To pin down the pressure at which MgGeO3 (R-3) had a density of 4.869 g/cm³, within 0.008 g/cm³, a series of revPBE+D3(BJ) runs was made in CP2K 2026.2. Only a fixed set of settings was available for the simulations: 0, 1.5, 3 and 6 GPa.

Starting at 6 GPa, the calculation returned 4.997 g/cm³.

The value so far was too high. Since pressure raises the density, the next run used 3 GPa, which gave 4.917 g/cm³.

The last two runs, joined by a straight line, pointed to roughly 1.2 GPa. At 1.5 GPa, the closest setting on offer, the result was 4.874 g/cm³.

This matched 4.869 g/cm³ closely enough, and the search was complete.